Shear strain between [110] and [001] and the mean nearest-neighbour distance of Ga2SbAs (P-4m2)

Calculations with PBE in VASP show at which shear strain between [110] and [001] the mean nearest-neighbour distance of Ga2SbAs (P-4m2) comes to 2.5563 Å, within 0.0006 Å. We can compute results at 0, +1.12, +2.25 and +3.38 %, and at no other setting.

At 0 %, the first run yields 2.5646 Å.

The search started from an extreme setting. That run gave a value that was too high. All remaining settings therefore lie on one side. The next choice was +2.25 %, which gave 2.5565 Å.

This matches the target within the tolerance, so the search ends after two runs.